Calculations with HSE06@PBE in GPAW serve to determine the number of layers at which HgI2 (P4_2/nmc) reaches a band gap of 2.29 eV, within 0.03 eV. Before these calculations, all structures were relaxed with r2SCAN+D3(BJ). Calculations can be carried out only at the following settings: 1, 2, 3 and 5 layers.

The first run, at 2 layers, gives 2.43 eV. Too high so far. With only one run the direction is unknown, so 5 layers is tried next and gives 2.18 eV. Between 2 layers and 5 layers the target is crossed, so a run at 3 layers follows, giving 2.31 eV. Here the result falls within the tolerance, which concludes the search.